We want to find the strain along [010] under uniaxial stress at which SiGe5N8 (Pm) has a band gap of 2.25 eV, allowing 0.01 eV either way. Each run is a calculation with PBE in GPAW. Runs are available at 0, +0.8, +1.6 and +2.4 % and at no other settings.

We start at 0 % and get 2.30 eV. The value from the first run, made at the end of the range, is too high. The remaining settings all lie on one side, so +0.8 % comes next. It yields 2.25 eV. That is within the tolerance, and no further runs are needed.